The pressure is sought at which NaNdZr2O6 (Fm-3m) has a volume per atom of 13.409 Å³ within 0.070 Å³. Each run is a PBE calculation in VASP. Settings other than 0, 10, 15 and 20 GPa are not available.

The search begins at 15 GPa, giving 13.057 Å³. Because pressure lowers the volume per atom, a value that is too low calls for a move to 0 GPa. That setting gives 14.168 Å³.

A straight line through the last two runs reaches the target at about 10.2 GPa. The nearest available setting, 10 GPa, gives 13.378 Å³. This meets the target within the tolerance, and no further runs are needed.